## Tuning the minimum direct gap of C (P6_3/mmc) by thickness of a hydrogen-capped film with (10-11) faces

We search for the thickness of a hydrogen-capped film with (10-11) faces that brings the minimum direct gap of C (P6_3/mmc) to 3.9 eV within 0.1 eV, using HSE06@PBE in GPAW. The crystal structures stem from an earlier PBE relaxation. Runs are available at 4.8, 8.7, 12.5 and 16.4 Å and at no other setting.

The search begins at 16.4 Å, which gives 2.8 eV. Because the first run sits at an extreme setting and falls short of the target, every remaining candidate lies on one side of it. The next run uses 8.7 Å and yields 3.2 eV.

The last step goes the right way but not far enough, so we continue to 4.8 Å. It gives 3.9 eV. This is within the tolerance, so the search ends.